## Determination of the biaxial strain in the (100) plane at which TiWO5 (Cc) attains a target minimum direct gap

The aim was to find the biaxial strain in the (100) plane for which the minimum direct gap of TiWO5 (Cc) equals 2.17 eV to within 0.01 eV. To this end, PBE+U calculations were run with SIESTA 5.4.2. The geometries used were obtained from a preceding relaxation with PBE. No runs can be carried out except at 0, +0.8, +1.6 and +2.4 %.

The first run, at 0 %, gave 2.09 eV. A value below the target was obtained in the first run, which used a setting at one end of the range. The search is therefore continued on the one remaining side, with +0.8 %. The result is 2.17 eV. The tolerance is met, and the search is concluded with two runs in total.